Biaxial strain in the (001) plane as a means of setting the density of Si5Sn2Pb (Cmm2)

The question taken up next concerns Si5Sn2Pb (Cmm2): which biaxial strain in the (001) plane gives it a density of 4.589 g/cm³, to within 0.009 g/cm³? It is settled by calculations with PET-OMat-S in UPET 0.3.1. Calculations are available at -2, -1, 0, +1 and +2 % and at no other settings.

Starting at 0 % gives a value of 4.632 g/cm³. With the current result too high, the next step follows from the fact that stretching a crystal usually lowers its density. That step is +1 %, and its value is 4.584 g/cm³. Thus +1 % is the setting sought, with a value of 4.584 g/cm³, found after two runs.